At which biaxial strain in the (0001) plane does the band gap of CsNaF2 (R-3m) reach 7.42 eV, within 0.01 eV? Calculations with HSE06@PBE in GPAW answer this. Geometries come from a prior relaxation with PBE. Calculations can be run at 0, +0.5, +1 and +1.5 % only.

A first run at 0 % yields 7.52 eV. Because the first run, at the end of the range, already came out too high, the search moves to the remaining side and continues with +0.5 %: 7.49 eV. A straight line through the last two runs reaches the target at about +1.67 %. The nearest available setting, +1.5 %, gives 7.42 eV. This meets the target within the tolerance. The search ends after three runs.